The question is which pressure gives LiZnAs (half-Heusler) a lattice parameter a of 5.7559 Å, within 0.0080 Å. It was answered by calculations with PBEsol in VASP. Calculations are available only at the following settings: 0, 1.5, 3, 4.5 and 6 GPa.

Starting from 1.5 GPa, the first result is 5.8363 Å. The value so far is too high. Since pressure usually shortens the lattice parameters, the next setting to try is 3 GPa, which gives 5.7949 Å.

A straight-line estimate through the last two runs lands at about 4.4 GPa. Since 4.5 GPa is the nearest available setting, that was run next, giving 5.7571 Å. That meets the target within the tolerance, which ends the search after three runs.